This search looked for the biaxial strain in the (100) plane at which Ni3Ru7 (Amm2) had an in-plane stress of −9.770 GPa, within 0.900 GPa. All runs used PET-OMat-S in UPET 0.3.1. Only the settings -1.6, -0.8, +0.8 and +1.6 % were accessible to the calculations.

A first run was made at −0.8 %. It gave −4.485 GPa.

The value at that point was too high. Since more stretching needs more tensile stress, the next run used −1.6 %, which gave −9.564 GPa. The value fell within the tolerance around the target of −9.770 GPa, which ended the search.